We search 12 crystals that contain gallium for a maximum zone-centre phonon frequency without LO shift of 519.25 cm⁻¹, within 8.00 cm⁻¹, calculating one candidate at a time with PBEsol in VASP 6.6.1. The table lists the bulk modulus of every candidate, taken from earlier calculations.

| candidate | bulk modulus (GPa) |
|---|---|
| Ga4AsN3 (P-43m) | 136 |
| GaIn2As2P (Cm) | 63 |
| AlGa4InP6 (R3) | 81 |
| AlGa2As2N (I-4m2) | 91 |
| Al3Ga2As4P (I-4m2) | 74 |
| KMg2Ga (F-43m) | 24 |
| AlGaCdSe4 (I-4) | 37 |
| Ga3AsP2 (P3m1) | 80 |
| Al3Ga3AsP5 (P3m1) | 83 |
| GaCuO2 (R-3m) | 167 |
| AlGa4As4P (Imm2) | 73 |
| Al2GaIn2Sb5 (R3m) | 48 |

Within crystals that contain gallium, earlier results link a higher bulk modulus to a higher maximum zone-centre phonon frequency without LO shift in most cases. This points the search to the next candidate. First comes Ga3AsP2, whose maximum zone-centre phonon frequency without LO shift is 365.76 cm⁻¹. The result is below the target. We turn to Ga4AsN3, whose bulk modulus is higher at 136 GPa, and obtain 516.85 cm⁻¹. This result lies within the tolerance, which identifies the crystal being searched for.